We have 9 crystals that contain antimony and want one whose effective electron mass is 0.14 mₑ, give or take 0.02 mₑ. The effective electron mass is calculated with SIESTA at the AM05 level, one crystal at a time. A separate method, PBE, was used to relax the crystal structures before these calculations were run.

Earlier calculations give the minimum direct gap for every candidate, as shown here.

| candidate | structure | minimum direct gap (eV) |
|---|---|---|
| Al2GaSb3 | Imm2 | 0.8 |
| Al4SbAs2P | R3m | 0.7 |
| Al3SbAs2 | Pm | 1.0 |
| Na2NbSbO6 | R-3 | 2.4 |
| K2NbSbO6 | Fm-3m | 1.8 |
| B3SbAsP | P3m1 | 1.5 |
| NbSbH2O6 | R-3 | 2.5 |
| Al3Sb2As | P-4m2 | 0.8 |
| Al4GaSb5 | I-4 | 1.0 |

In earlier results for crystals that contain antimony, the minimum direct gap and the effective electron mass mostly rise together, with a larger minimum direct gap going with a larger effective electron mass. This tells us which candidate to pick.

First, Na2NbSbO6: the calculation gives 0.45 mₑ.

We are above the target, so we go to B3SbAsP, whose minimum direct gap is smaller at 1.5 eV. This gives 0.33 mₑ.

The result is above the target, so the next candidate should have a smaller minimum direct gap. We choose Al3SbAs2, with 1.0 eV, and get 0.13 mₑ.

This is close enough, so this crystal is our answer after three runs.